This search concerns NaLiNb2O6 (R3). We want the pressure at which its lattice parameter a is 5.293 Å, within 0.009 Å. All runs use PBE in VASP. You can run the calculation at 0, 3, 6 and 12 GPa, but at no other setting.

The search starts at 0 GPa, with a result of 5.393 Å.
With 6 GPa we get 5.292 Å. We chose this setting because the last value was too high and pressure usually shortens the lattice parameters.
That meets the target of 5.293 Å. No more runs are needed.
Between the runs, interpolation gives exactly 5.293 Å at about 5.94 GPa.